Which of 13 films that contain potassium has a work function of 5.1 eV, within 0.1 eV? We calculated the work function one candidate at a time with PBEsol in Quantum ESPRESSO 7.5.

For each candidate the mean nearest-neighbour distance is already known from earlier calculations:

| candidate | crystal structure | film | mean nearest-neighbour distance (Å) |
|---|---|---|---|
| K2Ag2Au(100) | – | 7 Å, Ag at the surface | 2.9361 |
| KLi2(001) | – | 8 Å, Li at the surface | 3.2545 |
| K2Ni2Au(100) | – | 7 Å, Ni at the surface | 2.7196 |
| KMo3Te3(0001) | P6_3/m | 11.4 Å | 2.8028 |
| KTiSe2(11-20) | R3m | 5.6 Å | 2.6600 |
| CsK3(110) | P4/mmm | 15.1 Å | 4.5863 |
| K2Cu2Au(100) | – | 7 Å, Cu at the surface | 2.8053 |
| KBaSr2(010) | – | 13 Å, K at the surface | 4.0772 |
| KNi2Se2(101) | I4/mmm | 7.4 Å | 2.4842 |
| KPtS6I(11-20) | P312 | 9.2 Å | 2.3562 |
| K2MoCl6(111) | Fm-3m | 5.6 Å | 2.5535 |
| KPb2(001) | – | 8 Å, Pb at the surface | 3.1951 |
| KCrS2(11-20) | R-3m | 5.4 Å | 2.4687 |

Among films that contain potassium, a larger mean nearest-neighbour distance has mostly gone with a smaller work function in earlier results, and this guides which candidate to try.

We started with KNi2Se2(101), which gives 3.9 eV. The result is under the target, so the next choice was KPtS6I(11-20), with its smaller mean nearest-neighbour distance of 2.3562 Å. It gives 5.2 eV. The target, 5.1 eV, is thus matched within the tolerance, and the search ends with this crystal after two runs.